## Which pressure gives Zn2Cd4TeS5 (P3m1) the wanted density

To find the pressure that gives Zn2Cd4TeS5 (P3m1) a density of 4.93 g/cm³ within 0.01 g/cm³, I ran Stillinger-Weber calculations in LAMMPS. Settings other than 0, 0.5, 1 and 2 GPa cannot be run.

The first run, at 0 GPa, gives 4.90 g/cm³.
The value so far is too low. Since pressure raises the density, the next run was 1 GPa, which gave 4.97 g/cm³.
The linear estimate from the last two runs is about 0.43 GPa. The closest setting available is 0.5 GPa, giving 4.93 g/cm³.
This meets the target of 4.93 g/cm³ within the tolerance, and the search stops after three runs.